We searched for the strain along [11-20] under uniaxial stress at which the density of TaPbSe2 (P-6m2) equals 9.752 g/cm³ to within 0.009 g/cm³. All runs used PBEsol as implemented in the unnamed plane-wave code. No setting other than -3, -2, -1 and 0 % is accessible to the calculations.

The first run, at 0 %, gave 9.581 g/cm³. So far the result is too low. It is known that stretching a crystal usually lowers its density. The search therefore moves to −1 %. There the value is 9.635 g/cm³.

Drawing a straight line through the last two results gives about −3.2 % for the target. The closest setting available, −3 %, gave 9.754 g/cm³. This meets the tolerance. In total, the search required three runs.

The following table summarizes every run in the sequence in which it was carried out.

| strain (%) | density (g/cm³) |
|---|---|
| 0 | 9.581 |
| −1 | 9.635 |
| −3 | 9.754 |